**Finding a wanted elastic constant C11 within crystals that contain gallium**

This search looked for an elastic constant C11 of 83.70 GPa, within 10.00 GPa, among 11 crystals that contain gallium. The elastic constant C11 was computed candidate by candidate with r2SCAN in the unnamed code. Earlier calculations had already given the formation energy for every candidate. These values are shown in the table.

```
candidate	structure	formation energy (eV/atom)
AlGaInSb3	P6_3mc	-0.213
Ga4SbAs2P	P-42m	-0.376
GaInCu2O4	P-3m1	-1.364
GaBO3	R-3c	-2.344
YGa3	Cu3Au type	-0.548
ScGaO3	R3c	-2.923
AlGa2In3As6	P3m1	-0.413
AlGa5SbAs5	P3m1	-0.413
YGa2InO6	P-3m1	-2.461
GaInSe3	R32	-0.550
GaSb	zinc blende	-0.235
```

The choice of candidates followed a trend seen in earlier results for crystals that contain gallium: where the formation energy was higher, the elastic constant C11 was mostly lower.

1. For GaBO3, the first candidate, the result was 457.28 GPa.
2. Above target, so the search moved to a higher formation energy: AlGaInSb3 (-0.213 eV/atom) gave 91.46 GPa.

With this result inside the tolerance, the crystal was identified and no further candidates were examined. The search used two runs.